Pressure as a route to a target density in SnTeO3 (R3c)

Task: find the pressure that gives SnTeO3 (R3c) a density of 6.36 g/cm³, within 0.02 g/cm³. The answer comes from PBEsol calculations done in the unnamed code. The search is limited to the settings -2, -1, 0, 0.3, 0.7, 1.5, 3, 5, 7.5 and 10 GPa, since runs are possible there and nowhere else.

Starting at 0 GPa, the calculation gives 6.26 g/cm³. So far the result is too low. It is known that pressure raises the density. This points to 0.7 GPa as the next setting, which gives 6.37 g/cm³. This meets the target. At 0.7 GPa the value is 6.37 g/cm³, close enough to 6.36 g/cm³. It took two runs.